This workflow searches for the strain along [100] under uniaxial stress that brings the mean nearest-neighbour distance of Ti2TaAl8W (Imm2) to 2.707 Å (tolerance 0.001 Å). Each run is a PET-OMat-S calculation in UPET. Runs are possible at -0.75, 0, +0.75 and +1.5 % and at no other setting.

The first run, at 0 %, gives 2.703 Å. Because stretching a crystal usually moves its atoms apart and the current value is too low, the workflow selects +1.5 % as the next setting. It returns 2.711 Å. The last two runs, joined by a straight line, point to about +0.75 %. Running at the nearest available setting, +0.75 %, gives 2.707 Å. That is within the tolerance of the target value, and no further runs are needed.